### Search for a chosen mean nearest-neighbour distance among crystals of space group P6_3/mmc

Which of 10 crystals of space group P6_3/mmc has a mean nearest-neighbour distance of 2.1974 Å, within 0.0200 Å? The mean nearest-neighbour distance is calculated for one candidate at a time, with GFN1-xTB in tblite 0.8.0. The mean atomic mass is already available for each candidate. It is shown in the table.

```
candidate,mean atomic mass (u)
WS2,82.7
Ti2S,42.6
Ti3C2,33.5
Ti4MoN3,41.2
Pd,106.4
VC,31.5
Co2Si,48.7
NbW3S8,75.1
AlP,29.0
NiSi,43.4
```

In crystals of space group P6_3/mmc, the mean atomic mass and the mean nearest-neighbour distance mostly rise together, as earlier results show. Those with a higher mean atomic mass thus tend to have a larger mean nearest-neighbour distance. This guided the search. The search begins with WS2, which gives 2.4171 Å. The result is too high. The next crystal, Co2Si, has a lower mean atomic mass of 48.7 u. It yields 2.3272 Å. This is too high. A crystal with a lower mean atomic mass is next. This is Ti3C2, with a mean atomic mass of 33.5 u. It gives 2.1038 Å. By a linear estimate, the target lies at a mean atomic mass of about 39.9 u. The nearest candidate left is Ti4MoN3 (41.2 u). It gives 2.1890 Å. This crystal is the one sought. The search needed four runs in total.